## Determination of the share of O replaced by S that yields a prescribed mean nearest-neighbour distance in ZrTi3O8 (Cmmm)

Calculations with PBE in VASP 6.6.1 are used to find the share of O replaced by S for which ZrTi3O8 (Cmmm) attains a mean nearest-neighbour distance of 2.177 Å, to within 0.020 Å. The settings considered here are restricted to 0, 25, 62.5, 75 and 100 %.

An initial run is made at 62.5 % and results in 2.083 Å. The result falls short of the target. A second run, at 100 %, is needed to establish the direction, and it gives 2.392 Å. A straight line through the last two runs reaches the target at about 74 %. The nearest available setting, 75 %, gives 2.179 Å. This lies within the tolerance, and the search was concluded after three runs.